# Tuning the minimum direct gap of GaAlP2 (P-4m2) by biaxial strain in the (001) plane

The question is which biaxial strain in the (001) plane brings the minimum direct gap of GaAlP2 (P-4m2) to 1.91 eV, with a tolerance of 0.01 eV. It is answered with r2SCAN calculations in VASP 6.6.1. Results can be obtained for -1, 0, +1 and +2 %, and for no setting in between or beyond.

The search begins at 0 %, which gives 1.98 eV. The value is too high. A single run gives no direction, so a second run follows at +1 %, giving 1.91 eV. This meets the target within the tolerance. The search ends after two runs.